Our task is to find the biaxial strain in the (110) plane that brings the mean nearest-neighbour distance of BN (zinc blende) to 1.5669 Å, within 0.0006 Å. Each trial is a calculation with PBEsol, run in Quantum ESPRESSO. Only a fixed set of settings can be run: 0, +1, +2 and +3 %.

The first run, at 0 %, gives 1.5620 Å. Here the result is too low. Since stretching a crystal usually moves its atoms apart, we can tell where to look rather than guess. The next run uses +1 %, and it yields 1.5655 Å. That step brought us closer but did not reach the target. We go on to +3 % and obtain 1.5715 Å. The target lies between the results at +1 % and at +3 %. So the next run is at +2 %, between the two. It gives 1.5687 Å. We have now tried +1 % and +2 %, which sit next to each other among the settings. Their results lie on either side of 1.5669 Å, but neither is close enough. The best we can report is +1 %, with 1.5655 Å. A straight line between the two points meets the target at roughly +1.4 %.

For reference, all of these runs are collected in the table that follows. They appear in the order in which they were carried out.

```
strain (%)	mean nearest-neighbour distance (Å)
0	1.5620
1	1.5655
3	1.5715
2	1.5687
```